Target: band gap of Ge3SnTe3Se (Cm) equal to 0.351 eV ± 0.020 eV, varying the biaxial strain in the (001) plane. Method: PBE, run in VASP 6.6.1. The set of permitted settings is restricted to -2, 0, +1 and +2 %.

Starting at 0 %, the result is 0.276 eV. The value falls short of the target, and the direction of the dependence is not yet known. A second run at −2 % gives 0.000 eV. A straight line through the two most recent runs puts the target at roughly +0.5 %. The next run uses +1 %, the closest possible setting, and yields 0.357 eV. The result lies within the tolerance, so the search ends here.